### Screening crystals of space group Amm2 for a target bulk modulus

Among 9 crystals of space group Amm2, one with a bulk modulus of 144 GPa (tolerance 6 GPa) is sought. Candidates are calculated one after the other with PET-OMat-S in UPET.

Earlier calculations provide the volume per atom for every candidate, as summarised below.

| candidate | volume per atom (Å³) |
|---|---|
| TaRe2WP4 | 14.706 |
| Ni3Pd2RuSi3 | 12.563 |
| In8Ge2Sb4SeS | 33.348 |
| CoRu5Si2Ge | 13.443 |
| HfNbSi4 | 15.730 |
| Ti2AlCo2Ir | 13.557 |
| Cd3NiS4 | 23.548 |
| Pd2Pt3RuSi3 | 14.681 |
| TaW2MoP4 | 14.908 |

Earlier results for crystals of space group Amm2 show that those with a larger volume per atom mostly have a lower bulk modulus. This guides the choice of the next candidate.

1. Starting with Pd2Pt3RuSi3, we obtain a bulk modulus of 194 GPa.
2. That is above the target, so we choose HfNbSi4, whose volume per atom of 15.730 Å³ is larger. It gives 140 GPa.

This crystal is the one sought, and the search ends with two runs in total.